We calculate the volume per atom of 10 crystals that contain vanadium with rSCAN in VASP 6.6.1, one candidate at a time, until one comes within 0.200 Å³ of 11.094 Å³. To guide the choice, here is the known mean atomic mass of each candidate.

| candidate | structure | mean atomic mass (u) |
|---|---|---|
| VMo | CsCl type | 73.45 |
| VN | rock salt | 32.47 |
| VInO4 | Cmmm | 38.29 |
| VPt | CsCl type | 123.01 |
| Ta2Nb3VN6 | P3m1 | 64.63 |
| VGaO4 | Cmmm | 30.78 |
| VRuSi | half-Heusler | 60.03 |
| VAlO4 | Cmmm | 23.65 |
| VWSb2 | P-6m2 | 119.58 |
| NbVAg2O6 | Fm-3m | 45.56 |

Among crystals that contain vanadium, a higher mean atomic mass has mostly gone with a larger volume per atom in earlier results, and the search uses this to choose candidates.

We start with NbVAg2O6, which gives 11.598 Å³.

Above target. Going to a lower mean atomic mass, we calculate VInO4 (38.29 u) and get 11.226 Å³.

The result lies within the tolerance, which makes this crystal the answer.